At what pressure does the lattice parameter c of Ti2SiGe (Pmmm) reach 4.19 Å within 0.01 Å? Runs with PET-MAD-S 1.6 in UPET 0.3.1 settle this. Calculations are available only at 0, 5, 10 and 15 GPa, so the answer must be chosen from these settings.

The search begins at 10 GPa with a value of 4.26 Å. Because pressure usually shortens the lattice parameters, a value that is too high calls for a move to 15 GPa. That setting gives 4.19 Å. With this result inside the tolerance, the search stops.